This search looks among 12 crystals that contain hafnium for a maximum zone-centre phonon frequency without LO shift of 676.47 cm⁻¹ within 30.00 cm⁻¹. Each candidate is calculated in turn with SevenNet-l3i5 in SevenNet 0.13.0. Earlier calculations already provide mean nearest-neighbour distance for all candidates, summarised in this table.

```
candidate   structure  mean nearest-neighbour distance (Å)
HfRuPb2O6        C2/m                                2.138
HfTiN2           C2/m                                2.181
Hf2V2Si3Ge         Pm                                2.502
HfMo2N3         P-3m1                                2.209
Sr2ZrHfO6        Pmm2                                2.191
Zr3HfN4        P4/mmm                                2.262
HfSn3Se8        I-42m                                2.673
ZrHfCN           P3m1                                2.312
NaHf2BiO6       Fm-3m                                2.225
Cs2HfI3Br3        R3m                                3.038
ZrHfTiN3         I4mm                                2.193
HfWO5              Cc                                1.901
```

Guiding the choice is a rule from earlier results for crystals that contain hafnium: as mean nearest-neighbour distance rises, maximum zone-centre phonon frequency without LO shift mostly falls. For the first candidate, Sr2ZrHfO6, the maximum zone-centre phonon frequency without LO shift comes out at 745.53 cm⁻¹. Since the result is above the target, Zr3HfN4 is chosen next for its larger mean nearest-neighbour distance of 2.262 Å. Its result is 500.07 cm⁻¹. Next, HfMo2N3 is chosen, since its mean nearest-neighbour distance of 2.209 Å lies nearest to the 2.211 Å given by a straight line through the last two results. It gives 540.46 cm⁻¹. Too low. Next is ZrHfTiN3, whose mean nearest-neighbour distance of 2.193 Å is smaller, with a result of 585.83 cm⁻¹. Closest so far is Sr2ZrHfO6, at 745.53 cm⁻¹. Based on the results and the search rule, the wanted mean nearest-neighbour distance lies between 2.191 Å and 2.193 Å, but none of the candidates still untried falls there. The search is therefore closed without a match.